# Target volume per atom for Li2GaRh (F-43m): search over biaxial strain in the (001) plane

We search for the biaxial strain in the (001) plane that brings the volume per atom of Li2GaRh (F-43m) to 13.844 Å³, allowing 0.030 Å³, using MACE-MPA-0 in MACE. Only the settings -2.4, -1.2, 0, +1.2 and +2.4 % can be computed, and the search is restricted to them.

A first run at 0 % yields 13.552 Å³.

The current result is too low, and stretching a crystal usually gives it more volume. The search accordingly continues with +2.4 % and obtains 13.838 Å³.

That meets the target of 13.844 Å³ within the tolerance. The search ends after two runs.